Among 10 crystals of four elements, one with a transverse speed of sound of 4.073 km/s, within 0.100 km/s, is sought. Candidates are calculated one at a time with r2SCAN in the unnamed plane-wave code. Earlier calculations give the mean nearest-neighbour distance of each candidate, as listed below.

| candidate | structure | mean nearest-neighbour distance (Å) |
|---|---|---|
| Hf2NbC2N | P3m1 | 2.25 |
| Zn3CdTe3Se | P3m1 | 2.63 |
| YGa2InO6 | P-3m1 | 1.99 |
| TiV2MoN4 | P3m1 | 2.09 |
| AuPdSnSb | P3m1 | 2.77 |
| Ga4SbAs2P | P-42m | 2.45 |
| Zr2HfTiN4 | P4/mmm | 2.25 |
| ScAl2GaO6 | R3 | 1.90 |
| LuGaIn2O6 | P-6m2 | 2.06 |
| KLaZr2O6 | P4/mmm | 2.23 |

Earlier results for crystals of four elements link mean nearest-neighbour distance and transverse speed of sound: where the mean nearest-neighbour distance is larger, the transverse speed of sound is mostly lower. This rule guides the search.

The first calculation, for Ga4SbAs2P, gives 2.973 km/s.

That is too low, so a crystal with a smaller mean nearest-neighbour distance comes next: Hf2NbC2N, with 2.25 Å. It gives 4.083 km/s.

Its result matches the target of 4.073 km/s within the tolerance, and the search stops after two runs.